### Searching crystals that contain hafnium for a given formation energy

Question: which of 12 crystals that contain hafnium has a formation energy of −0.665 eV/atom, within 0.040 eV/atom? We calculate the formation energy with HSE06 in the unnamed plane-wave code, one candidate at a time.

For every candidate, the volume per atom is available from earlier calculations. They are listed below.

```json
[
  {"candidate": "HfMoSi", "structure": "P-62m", "volume per atom (Å³)": 16.376},
  {"candidate": "HfTi2TaN4", "structure": "Pmm2", "volume per atom (Å³)": 10.198},
  {"candidate": "Hf2TaN", "structure": "Cmmm", "volume per atom (Å³)": 16.219},
  {"candidate": "HfTi2N", "structure": "Cmmm", "volume per atom (Å³)": 14.756},
  {"candidate": "HfTa3CN3", "structure": "Pm-3m", "volume per atom (Å³)": 10.873},
  {"candidate": "Hf3TiN4", "structure": "P4/mmm", "volume per atom (Å³)": 11.105},
  {"candidate": "HfNbV2N4", "structure": "P4/mmm", "volume per atom (Å³)": 10.310},
  {"candidate": "HfMo2N", "structure": "Cmmm", "volume per atom (Å³)": 14.386},
  {"candidate": "HfZnN2", "structure": "P3m1", "volume per atom (Å³)": 12.103},
  {"candidate": "SrHf2PbO6", "structure": "Imm2", "volume per atom (Å³)": 13.812},
  {"candidate": "HfTi2NbN4", "structure": "P4/mmm", "volume per atom (Å³)": 10.307},
  {"candidate": "Hf3VN4", "structure": "Pmmm", "volume per atom (Å³)": 11.183}
]
```

For crystals that contain hafnium, earlier results point one way: a larger volume per atom mostly comes with a higher formation energy. The choice of candidate follows this.

Hf2TaN first. Its formation energy is −0.807 eV/atom. Too low, so we go to a larger volume per atom: HfMoSi (16.376 Å³), which gives −0.668 eV/atom. That matches the target of −0.665 eV/atom, so this crystal is the one, found after two runs.